**Screening crystals that contain cobalt for a chosen net spin moment per atom**

Which of 11 crystals that contain cobalt has a net spin moment per atom of 0.96 μB, within 0.02 μB? I calculated the net spin moment per atom with r2SCAN in GPAW 26.7.0, one candidate at a time.

The following table shows, for every candidate, the density of states near the Fermi level known from earlier calculations.

\begin{tabular}{lrr}
\hline
candidate & structure & DOS within 0.2 eV of the Fermi level (states/eV per atom) \\
\hline
AlCoAg & P3m1 & 0.4 \\
Co3C & R-3c & 0.7 \\
AlCoRu & half-Heusler & 0.7 \\
Co3PbC & Pm-3m & 0.5 \\
CoCu2GeTe4 & I-42m & 0.2 \\
InCoAgAu & F-43m & 0.4 \\
CoH & rock salt & 0.4 \\
CoPdPtW & Pmmm & 1.1 \\
Fe4Co5Ni & P4/mmm & 0.5 \\
Al4Co2Ni & Cm & 0.4 \\
InCoNiCu & F-43m & 0.6 \\
\hline
\end{tabular}

Among crystals that contain cobalt, earlier results show that those with a higher density of states near the Fermi level mostly have a larger net spin moment per atom. I used this to guide the choice.

My first calculation was for Co3PbC. The result is 0.63 μB. The result lies below the target, so the next candidate was Co3C, with a higher density of states near the Fermi level of 0.7 states/eV per atom. Its result is 0.96 μB. This crystal is the one I was looking for.